### Required biaxial strain in the (0001) plane for a target mean nearest-neighbour distance in ZnS (wurtzite)

The mean nearest-neighbour distance of ZnS (wurtzite) depends on the biaxial strain in the (0001) plane. Target: 2.358 Å, tolerance 0.001 Å. Each run is a PET-OMat-S calculation in UPET. Results can be obtained only for -2.4, -1.6, -0.8 and 0 %.

We begin at -2.4 % and get 2.329 Å. The last result was too low. The next step follows because stretching a crystal usually moves its atoms apart. It is -0.8 %, which gives 2.348 Å.

A linear estimate puts the target near +0.04 %. The run at 0 %, the nearest available, gives 2.359 Å. This falls within the tolerance, and the search is done.